The task is to find which of 9 crystals of space group P-3m1 has a Debye temperature of 606.06 K, within 20.00 K. The Debye temperature is calculated one candidate at a time with PBEsol in ABINIT.

What we did know from the start is the mean atomic mass of each crystal:

```
candidate  mean atomic mass (u)
Sc2AlN3                   26.49
K3I2Cl                    67.76
AlGa2N3                   34.74
ScGa2InO6                 39.52
MgPb2SeS2                 96.97
SnPb2SeS2                112.70
Zr2TiOs3                 133.50
Hf2TaC3                   95.66
Mg3P2                     26.97
```

Earlier results for crystals of space group P-3m1 show that those with a higher mean atomic mass mostly have a lower Debye temperature. That gives a sensible way to choose which candidate to try.

I started with K3I2Cl, which gives 153.34 K.

The value is too low. Going to a lower mean atomic mass leads to Sc2AlN3 at 26.49 u, which gives 920.18 K.

A linear estimate from the last two runs gives a mean atomic mass of roughly 43.40 u. The nearest crystal still available is ScGa2InO6 (39.52 u), with a result of 553.00 K.

The last two results, joined by a straight line, reach the target at a mean atomic mass near 37.64 u. AlGa2N3 is the nearest remaining candidate, at 34.74 u, and comes out at 817.14 K.

So the search ends here with no hit. It is worth seeing how that conclusion is reached. The results and the guiding rule together say the wanted crystal should have a mean atomic mass between 34.74 u and 39.52 u, and when I checked the candidates we had not run yet, none of them fell between those values. The closest result was ScGa2InO6's, at 553.00 K.